To find the biaxial strain in the (11-20) plane that gives Hf2Si3C5 (P3m1) a density of 6.51 g/cm³ (within 0.01 g/cm³), I ran a series of PBEsol calculations in VASP. Only the following settings can be run: 0, +1, +2 and +3 %.

The first run, at 0 %, gives 6.70 g/cm³.

Here it helps to recall that stretching a crystal usually lowers its density. The value is currently too high, so the next run uses +2 % and gives 6.51 g/cm³.

That falls within the tolerance around the target, which ends the search.